Out of 8 crystals of space group Cmc2_1 that contain oxygen, I wanted one whose minimum optical phonon frequency came to 68.6 cm⁻¹ within 4.0 cm⁻¹. I ran r2SCAN calculations in the unnamed plane-wave code, one candidate after another.

Each candidate's mean atomic mass was known in advance and is given here.

| candidate | mean atomic mass (u) |
|---|---|
| ScTaO4 | 48 |
| Li2SiO3 | 15 |
| Ge2N2O | 38 |
| LaTaO4 | 64 |
| MgZn2O3 | 34 |
| YTaO4 | 56 |
| LuTaO4 | 70 |
| Ti2N2O | 28 |

Earlier results for crystals of space group Cmc2_1 that contain oxygen showed that those with a higher mean atomic mass mostly had a lower minimum optical phonon frequency, so I used that to guide the choice.

My first pick was MgZn2O3, with a result of 79.9 cm⁻¹. Too high, so I moved to a higher mean atomic mass and tried Ge2N2O, whose mean atomic mass is 38 u. The result was 143.9 cm⁻¹. The step to Ge2N2O led away from the target, against expectation, so the mean atomic mass did not tell the whole story. The search continued. Since the value was too high, I went for LaTaO4, with a higher mean atomic mass of 64 u. It came out at 54.5 cm⁻¹. A straight line through the last two results put the target at a mean atomic mass of about 60 u. Of the crystals left, YTaO4 came nearest (56 u), and it gave 72.4 cm⁻¹. That was within the tolerance of the target, so this crystal was the one I was looking for.